Finding a crystal with a wanted elastic constant C11 among crystals that contain antimony

Goal of this workflow: among 12 crystals that contain antimony, find one whose elastic constant C11 is within 2.00 GPa of 82.06 GPa. The candidates are calculated one at a time in UPET 0.3.1 at the PET-OMAD-S level. Earlier calculations give the mean nearest-neighbour distance of all candidates, collected in the following table.

```
candidate,structure,mean nearest-neighbour distance (Å)
KCdSb,P4/nmm,3.140
Mo6SbTe8,R-3,2.731
TiRhSb,half-Heusler,2.627
In2SbP,R-3m,2.810
Al5BiSb4,I-4m2,2.676
GaIn2Sb3,P3m1,2.734
InAuSb2,P3m1,2.697
Al5Sb4As,P4/mmm,2.974
LiSbTe2,R-3m,2.989
GaIn4Sb5,R3m,2.768
In2SbP,R3m,2.617
Al2InSbAs2,P3m1,2.542
```

Earlier results for crystals that contain antimony show that those with a larger mean nearest-neighbour distance mostly have a lower elastic constant C11. This guides which candidate to try next. Our first calculation is for GaIn4Sb5, with a result of 73.53 GPa. Since we fell short, the next choice is Mo6SbTe8, with a smaller mean nearest-neighbour distance of 2.731 Å. Its result is 69.55 GPa. With Mo6SbTe8, the result moved away from the target. The mean nearest-neighbour distance is a useful guide here, but not a complete one. We need to go up, so we try InAuSb2, whose mean nearest-neighbour distance of 2.697 Å is smaller. The calculation gives 44.23 GPa. The result for InAuSb2 moved away from the target, against the rule of thumb, so mean nearest-neighbour distance is clearly not the only thing that matters. We need to go up, so we try In2SbP (R3m), whose mean nearest-neighbour distance of 2.617 Å is smaller. The calculation gives 81.71 GPa. Since the value is within the tolerance, this is the crystal the search was meant to find.